This experiment searches 11 crystals of four elements for a formation energy of -0.5249 eV/atom, with a tolerance of 0.1000 eV/atom. The formation energy of each candidate is obtained separately with PBEsol in VASP. The candidates and their volume per atom, as obtained in earlier calculations, are set out below.

| candidate | structure | volume per atom (Å³) |
|---|---|---|
| Al4Co2CuPt | P1 | 12.788 |
| LiScZr2O6 | I-42m | 12.337 |
| YScIn2N4 | I-4m2 | 12.733 |
| Sr2TaAlO6 | Fm-3m | 11.764 |
| HfW3Si6Ge2 | Cm | 14.299 |
| Al2BAs2P | P3m1 | 19.011 |
| CdHgTeSe | P4/mmm | 24.975 |
| BeCd5Se3S3 | P3m1 | 24.686 |
| In2AgAuPd2 | P3m1 | 17.050 |
| Sc2PdPtBi2 | R3m | 22.215 |
| ZrNbMo2N4 | Cmmm | 10.490 |

The choice is guided by earlier results for crystals of four elements: in most of them, a larger volume per atom is accompanied by a higher formation energy.

The calculation of LiScZr2O6, as first candidate, yields -3.0970 eV/atom. Below target. Next: BeCd5Se3S3, larger volume per atom (24.686 Å³). Result: -0.5495 eV/atom. The crystal sought has thus been found, and the search is complete.